Finding the volume per atom that gives Cd (bcc) a chosen pressure

Which volume per atom gives Cd (bcc) a pressure of 0.2 GPa, within 0.4 GPa? We find out by calculation with RPBE in the unnamed code. Runs are available only at 21.978, 22.724, 23.976, 24.975, 25.974, 26.973 and 27.971 Å³.

At 27.971 Å³, the first run yields −1.8 GPa.

At this point the value is too low. A known fact helps here: a smaller volume means a higher pressure. It points the search toward 25.974 Å³. The value for 25.974 Å³ is −0.7 GPa.

A linear estimate from the last two runs points to about 24.34 Å³. The closest setting we can use is 23.976 Å³. The result there is 1.4 GPa.

Fitting a straight line to the last two runs gives about 25.12 Å³. So the next run is at 24.975 Å³. It gives 0.2 GPa.

This meets the target within the tolerance. The search took four runs.

For reference, the next table gathers all of these runs in the order in which they were done.

| volume per atom (Å³) | pressure (GPa) |
|---|---|
| 27.971 | −1.8 |
| 25.974 | −0.7 |
| 23.976 | 1.4 |
| 24.975 | 0.2 |